Selection of a crystal with a given surface energy from a set of films that contain magnesium

Among 11 films that contain magnesium, the one with a surface energy of 0.379 J/m², within 0.060 J/m², is sought. The surface energy is calculated for one candidate at a time with SevenNet-0 in SevenNet.

Earlier calculations provide the mean nearest-neighbour distance of every candidate, as summarised in the table below.

| candidate | crystal structure | film | mean nearest-neighbour distance (Å) |
|---|---|---|---|
| Mg3ZnO4(11-20) | R-3m | 6.0 Å | 2.01 |
| MgZn2Te3(11-20) | P3m1 | 8.7 Å | 2.66 |
| MgZnO2(11-20) | R-3m | 6.1 Å | 2.01 |
| Li4Mg(100) | C2/m | 13.7 Å | 2.87 |
| CaMg2(10-10) | P6_3/mmc | 10.8 Å | 3.23 |
| MgZnNF(11-20) | P-6m2 | 5.3 Å | 1.95 |
| MgCdSe2(11-20) | R-3m | 5.9 Å | 2.73 |
| MgZnCd3Te5(11-20) | R3m | 4.5 Å | 2.72 |
| Li2Mg3Au(10-10) | P-3m1 | 4.0 Å | 2.86 |
| MgPbSeS(11-20) | P-6m2 | 3.9 Å | 2.63 |
| Mg2SnO4(100) | Pbam | 10.4 Å | 2.03 |

Among films that contain magnesium, earlier results indicate that the surface energy is mostly lower where the mean nearest-neighbour distance is larger. This trend was used in selecting candidates. The search is started with Mg3ZnO4(11-20), which gives 1.919 J/m². This result is too high, so a crystal with a larger mean nearest-neighbour distance is taken next: CaMg2(10-10), with a mean nearest-neighbour distance of 3.23 Å. It gives 0.394 J/m². This is within the tolerance of the target, 0.379 J/m², and this crystal is therefore identified as the one sought. The search ended after two runs.